**Tuning the volume per atom of Si2Ge4SnPb (I-4) by biaxial strain in the (001) plane**

For Si2Ge4SnPb (I-4), the biaxial strain in the (001) plane is adjusted until the calculated volume per atom lies within 0.06 Å³ of 25.76 Å³. All runs use r2SCAN in VASP. Runs can be performed at -2, -1, 0, +1 and +2 %, and at no other setting.

The first run, at +1 %, gives 25.47 Å³. The current result is too low, and stretching a crystal usually gives it more volume. The search therefore moves to +2 %. Result: 25.78 Å³. The result lies within the tolerance, so the search ends here. Linear interpolation between the runs places the exact value of 25.76 Å³ at about +1.94 %.